Tuning the elastic constant C44 of Li2AuSn (F-43m) by pressure

The elastic constant C44 of Li2AuSn (F-43m) should come to 69 GPa, within 1 GPa. I search over the pressure, with PBEsol in VASP. My choice is limited to 0, 4, 8 and 16 GPa.

I begin with 0 GPa and get 53 GPa. I started at one end of the available settings and the value was too low. Every remaining setting lies on one side. With 4 GPa the value is 59 GPa. The last two points, joined by a straight line, put the target near 10.7 GPa. Closest available: 8 GPa. It gives 64 GPa. Still short of the target. I move further, to 16 GPa: 69 GPa. That is within the tolerance, so I stop here.